Finding the biaxial strain in the (0001) plane that gives Al2GaSb2As (P3m1) a chosen density

The question here is at which biaxial strain in the (0001) plane the density of Al2GaSb2As (P3m1) reaches 4.42 g/cm³, within 0.01 g/cm³. I answered it with PBE calculations in the unnamed code. The calculations can only be done at -2.25, -1.5, -0.75 and 0 %.

At −2.25 %, the first run gives 4.56 g/cm³. So far the result is too high. Since stretching a crystal usually lowers its density, the next setting should be −0.75 %. The run with −0.75 % gives 4.45 g/cm³. The last two runs define a straight line. This line reaches the target at roughly −0.34 %. The run at the nearest setting, 0 %, gives 4.40 g/cm³. No setting meets the target of 4.42 g/cm³. It falls between the results for −0.75 % and 0 %, which are neighbours. Both results miss the tolerance. The best choice is 0 %, which gives 4.40 g/cm³. Linear interpolation puts the target at about −0.30 %.